The aim of this part of the work was to locate the biaxial strain in the (001) plane for which the Poisson's ratio of MgZnO2 (P4/mmm) equals 0.2632 within a tolerance of 0.0005. The calculations were carried out with PBEsol in Quantum ESPRESSO 7.5. Since runs are possible only at -1.2, 0, +1.2 and +2.4 %, the answer is restricted to these values.

At 0 %, the initial run gives 0.2664.

The value is above the target, but a single point cannot reveal which way to move, so a further calculation at −1.2 % was performed. It gives 0.2700.

The straight line defined by the last two results crosses the target at approximately +1.1 %, so the next run was made at +1.2 %, the nearest available setting. It yields 0.2634.

This is close enough to the target of 0.2632 to fall within the tolerance, which ended the search.